A target Debye temperature among crystals of space group Amm2

Here we search 11 crystals of space group Amm2 for one whose Debye temperature comes to 526 K within 10 K. Calculations with MACE-MPA-0 in MACE are run for one candidate at a time. The table below gives the known mean atomic mass of each candidate.

```
candidate,mean atomic mass (u)
SrTi2PbO6,48.7
GaIn3As3P,83.7
SnPbBi2Cl2O4,87.9
Ta3V2N5,71.5
Al3CoRhRu,57.3
CaTi2SnO6,35.1
Ti2Co5Ir,72.8
MgZnCd2S4,55.3
SrTi2SnO6,39.8
Sc5HfFeSb2,78.1
Al7Co4CuRh2,49.6
```

A useful guide here comes from earlier results for crystals of space group Amm2. In these, a higher mean atomic mass is mostly found together with a lower Debye temperature, and we chose candidates accordingly.

The first candidate is Al3CoRhRu, and its Debye temperature comes out as 568 K. The result is above the target. Following the rule of thumb, we turn to a higher mean atomic mass and try Ti2Co5Ir (72.8 u), which gives 391 K. Since we are below the target, we look for a lower mean atomic mass. For Ta3V2N5 it is 71.5 u, and the result is 522 K. This is the crystal we were looking for, so the search ends here after three runs.